Determination of the biaxial strain in the (0001) plane at which Zn2GaIn3O8 (R-3m) attains a target minimum direct gap

For Zn2GaIn3O8 (R-3m), the biaxial strain in the (0001) plane giving a minimum direct gap of 1.246 eV, with a tolerance of 0.020 eV, was searched for. The calculations were carried out at the LDA level using CP2K. The geometries used were obtained from a preceding relaxation with r2SCAN. The accessible settings are restricted to -2.4, -1.2, 0, +1.2 and +2.4 %, and no runs are possible at any other value.

The search was started at 0 %. The result was 1.339 eV.

The first value lies above the target. To establish which way to proceed, a second run was carried out at -2.4 %. The result was 1.478 eV.

A straight line through the last two runs reaches the target at about +1.6 %. The nearest available setting, +1.2 %, was used next and gave 1.240 eV.

The target of 1.246 eV is thus met within the tolerance, and the search is ended after three runs.